The question here is at which pressure the density of LiMg (CsCl type) reaches 1.512 g/cm³, within 0.010 g/cm³. Calculations with PBE in ABINIT are used to answer it. The available settings are limited to 0, 1.5, 3 and 6 GPa, and no runs are possible between or beyond them.

The search begins at 1.5 GPa. The result is 1.351 g/cm³. So far the result is too low. It is known that pressure raises the density, and this points to 6 GPa as the next setting. That run gives 1.517 g/cm³. That is within the accepted range of the target, so the search finishes here. Interpolation between the runs puts the exact value of 1.512 g/cm³ at about 5.86 GPa.